Using UPET with PET-OMAD-S, candidates from 9 crystals of space group P6/mmm that contain platinum are calculated one by one until one has a mean nearest-neighbour distance of 2.762 Å within 0.003 Å. The table below lists the mean atomic mass of each candidate, which is already known.

\begin{tabular}{lr}
\hline
candidate & mean atomic mass (u) \\
\hline
LiPt5 & 163.72 \\
LaPt5 & 185.72 \\
PtGe2 & 113.45 \\
SrPt5 & 177.17 \\
BaPt5 & 185.46 \\
YPt5 & 177.38 \\
NaAlPt3 & 127.04 \\
SrGa2Pt3 & 135.38 \\
CaPt5 & 169.25 \\
\hline
\end{tabular}

Among crystals of space group P6/mmm that contain platinum, earlier results show that a higher mean atomic mass mostly goes with a larger mean nearest-neighbour distance, and the choice follows this.

1. With SrPt5 as the starting point, the result is 2.746 Å.
2. Below target, so the search moves to a higher mean atomic mass: BaPt5 at 185.46 u gives 2.761 Å.

This is the crystal that was looked for. It meets 2.762 Å, and the search needed two runs.